Using PBEsol in VASP 6.6.1, I searched 14 crystals of space group R3c for a volume per atom of 22.23 Å³, within 0.80 Å³, one calculation at a time.

I started from the known mean atomic mass of each candidate:

\begin{tabular}{lr}
\hline
candidate & mean atomic mass (u) \\
\hline
NaBiO3 & 56.0 \\
ZrNiO3 & 39.6 \\
HfNiO3 & 57.0 \\
MgPbO3 & 55.9 \\
K3NbSe4 & 65.8 \\
LiTaO3 & 47.2 \\
CsGeF3 & 52.5 \\
CsSnF3 & 61.7 \\
TiNiO3 & 30.9 \\
TiAlO3 & 24.6 \\
K3SbS3 & 47.9 \\
MgTiO3 & 24.0 \\
Na3SbS3 & 41.0 \\
CrNiO3 & 31.7 \\
\hline
\end{tabular}

Earlier results for crystals of space group R3c show that those with a higher mean atomic mass mostly have a larger volume per atom, and I used this to guide my choice.

The search opens with ZrNiO3, whose volume per atom turns out to be 11.02 Å³. That is too low, so next comes a crystal with a higher mean atomic mass: CsSnF3, with 61.7 u. It gives 21.86 Å³. This is the crystal I was looking for, and the search ends after two runs.